At which biaxial strain in the (001) plane does the strain normal to the plane of YSc2AlN4 (I-4m2) come to 0.48 %, within 0.08 %? I tried to answer this with PBEsol calculations in VASP. The settings available to me were limited to -1.5, -0.75, +0.75 and +1.5 %.

At +1.5 %, the result is -0.80 %. So far the value was too low. It is well established that a crystal that is stretched in a plane usually gets thinner across it, so the next setting to try was -0.75 %, and it gave 0.43 %. This falls within the tolerance, and I stopped there.